The formation energy was to come to −2.11 eV/atom, within 0.08 eV/atom, for one of 12 crystals that contain gallium. The candidates were calculated singly with r2SCAN in the unnamed code. The mean atomic mass of each candidate was already known and is listed below.

```
candidate     structure  mean atomic mass (u)
Ga2SiGeO7            Cm                    32
YGa3         Cu3Au type                    75
Al3GaInP5           R3m                    42
GaIn2AsP2            Cm                    73
AlGa2AsP2          P3m1                    51
AlGaBi2            P3m1                   129
AlGa3SbAsP2          Pm                    62
AlGaW2B2           Amm2                    81
Ga3AsP2O12           C2                    30
GaCuTe2        I4_1/amd                    97
AlGaSbP           I-4m2                    62
AlGa2In2Sb5       I-4m2                   100
```

The candidates were ordered using earlier results for crystals that contain gallium: in those, a higher mean atomic mass mostly meant a higher formation energy.

The calculation for AlGa3SbAsP2, taken first, gave −0.41 eV/atom. The value was above the target. A lower mean atomic mass was needed, and Ga3AsP2O12, at 30 u, gave −2.09 eV/atom. This crystal met the target within the tolerance, so the search ended here.